Target: longitudinal speed of sound = 5.802 km/s ± 0.060 km/s. Candidates: 11 crystals that contain oxygen. Method: MACE-MPA-0+D3(BJ) in MACE 0.3.16, one candidate per run.

Earlier calculations give the following values of volume per atom for the candidates.

```
candidate    structure  volume per atom (Å³)
Na2ZnSnO4           P1                11.624
TiSi2GeN4O2         P1                13.119
Zr5HfSi2O16      I-4m2                10.798
Li2SnS2O            P1                17.841
YInCO           P6_3mc                16.099
Ca6Si2SO          C2/m                23.490
ScInCdO4           R3m                13.937
Lu3NbO7           Pnma                12.677
CaHgO2            R-3m                17.438
ZnCdSnO4          Pmma                13.103
MgZn2GaInO6         Pm                12.106
```

Among crystals that contain oxygen, a larger volume per atom has in earlier results mostly gone with a lower longitudinal speed of sound. The choice of candidates follows this rule.

Starting with Lu3NbO7, the calculated longitudinal speed of sound is 5.340 km/s.

The value is below the target, which calls for a smaller volume per atom. Na2ZnSnO4, at 11.624 Å³, gives 5.796 km/s.

This crystal is the one sought, and the search ends after two runs.